At which thickness of a film with (100) faces does Sc3Al2N5 (C2/m) reach a mean nearest-neighbour distance of 1.9089 Å, within 0.0070 Å? We determine this by MACE-MPA-0 calculations with MACE 0.3.16. No settings other than 4.4, 8.8, 13.3 and 17.7 Å can be used for a run.

The first run, at 13.3 Å, gives 2.0292 Å.
Too high. To learn the direction, we make a second run at 4.4 Å, which yields 1.9051 Å.
Since this value is within the tolerance, we stop here, after two runs.